## Finding the biaxial strain in the (001) plane that gives NaInO (P4/mmm) its target density

We want the biaxial strain in the (001) plane at which the density of NaInO (P4/mmm) comes to 4.910 g/cm³, give or take 0.010 g/cm³. Calculations with PBE in VASP should tell us. For this study, runs are limited to -1.5, -0.75, 0, +0.75 and +1.5 %, with nothing in between.

First up is +0.75 %, giving 4.784 g/cm³. So far the result is too low. We know that stretching a crystal usually lowers its density, so that points to 0 % as the next setting. It gives 4.848 g/cm³. The straight line through the two most recent runs hits the target around -0.73 %. At -0.75 %, the nearest available setting, we get 4.917 g/cm³. Good enough: it is inside the tolerance band around 4.910 g/cm³, so no further runs are needed.